Using r2SCAN in GPAW 26.7.0, we determine the thickness of a film with (10-10) faces at which AlN (wurtzite) attains a band gap of 3.26 eV, to within 0.01 eV. We compute this quantity only at 8.1, 10.8, 13.5 and 16.2 Å.

We start at 10.8 Å and obtain 3.21 eV. The value falls short of the target. Since one run does not reveal the direction, we calculate a second point at 8.1 Å and obtain 3.11 eV.

The value departs further from the target, so the next run lies on the opposite side, at 13.5 Å. It yields 3.26 eV. With this value inside the tolerance around the target of 3.26 eV, the search concludes.